# Determination of the strain along [110] under uniaxial stress at which VO2 (rutile) attains a prescribed density

The following question is considered: at which strain along [110] under uniaxial stress is a density of 4.742 g/cm³ obtained for VO2 (rutile), within 0.005 g/cm³? It is answered by calculations with r2SCAN in VASP 6.6.1. The settings open to calculation are restricted to -1.5, -0.75, 0, +0.75 and +1.5 %.

The first run, at 0 %, gives 4.702 g/cm³. Because the current result is too low and stretching a crystal usually lowers its density, the search proceeds to -1.5 %. The value found there is 4.751 g/cm³. The results at -1.5 % and 0 % bracket the target. A run is therefore made at -0.75 %, between them, and yields 4.727 g/cm³. No setting meets the tolerance. The settings -1.5 % and -0.75 % are neighbours, and their results enclose the target of 4.742 g/cm³ without either coming close enough. Of the two, -1.5 % comes closest, giving 4.751 g/cm³. Interpolating linearly between them, the target would be reached at about -1.22 %.